Among 11 crystals that contain tantalum, a crystal with a density of states near the Fermi level of 0.99 states/eV per atom, within 0.03 states/eV per atom, was sought. The density of states near the Fermi level was calculated for one candidate at a time with PBE in FLEUR MaX-R8.1. For all candidates, the mean atomic mass is already known and is given in the following table.

| candidate | mean atomic mass (u) |
|---|---|
| TaAlAgRu (F-43m) | 104.22 |
| TiTa2C3 (Immm) | 74.30 |
| TaNbRu2 (Pmmm) | 119.00 |
| TiTa2Si6 (C222) | 64.25 |
| TaCoRe (P3m1) | 142.03 |
| TaNbAl6 (C2/m) | 54.47 |
| La2TaNbN4 (P-6m2) | 75.96 |
| HfTa4NbC4 (C2/m) | 104.32 |
| TaWN2 (P3m1) | 98.20 |
| TaC (zinc blende) | 96.48 |
| TaReSi4 (C2/m) | 79.92 |

For crystals that contain tantalum, earlier results indicate that the density of states near the Fermi level tends to be higher when the mean atomic mass is higher. This was used to select the next candidate.

Starting with TiTa2Si6, the density of states near the Fermi level comes out as 0.24 states/eV per atom. The value lies below the target. HfTa4NbC4, whose mean atomic mass is higher at 104.32 u, was calculated next and gives 0.31 states/eV per atom. To raise the result, a candidate with a higher mean atomic mass was selected: TaCoRe, with 142.03 u. It gives 0.98 states/eV per atom. The result matches the target of 0.99 states/eV per atom within the tolerance, so this is the crystal sought.